### A search over biaxial strain in the (11-20) plane for a target density of Lu2YScO6 (R3)

We determine the biaxial strain in the (11-20) plane for which the density of Lu2YScO6 (R3) equals 6.71 g/cm³ within 0.01 g/cm³, and we do so by running PET-OMat-S calculations in UPET. Our runs are limited to the settings -1, -0.5, 0, +0.5 and +1 %.

We begin with a run at 0 %, which gives 6.76 g/cm³. So far the result is too high. We know that stretching a crystal usually lowers its density. This points to +0.5 %, which yields 6.71 g/cm³. The result falls within the tolerance, so no further run is needed.